**Tuning the band gap of CaTa2O6 (P4_2/mnm) by biaxial strain in the (100) plane**

At which biaxial strain in the (100) plane does the band gap of CaTa2O6 (P4_2/mnm) come to 2.628 eV, within 0.005 eV? The question is addressed by calculations with PBE, carried out in Quantum ESPRESSO. Because the runs were restricted to 0, +0.8, +1.6 and +2.4 %, intermediate settings are not considered here.

Starting at +0.8 %, the calculation returns 2.642 eV. With the result above the target and no direction yet known, a second run at +1.6 % is needed. It gives 2.616 eV. The target 2.628 eV falls between the results for +0.8 % and +1.6 %, which are adjacent settings. Both miss the tolerance. Closest: +1.6 %, at 2.616 eV. A straight line between the two results crosses the target near +1.23 %.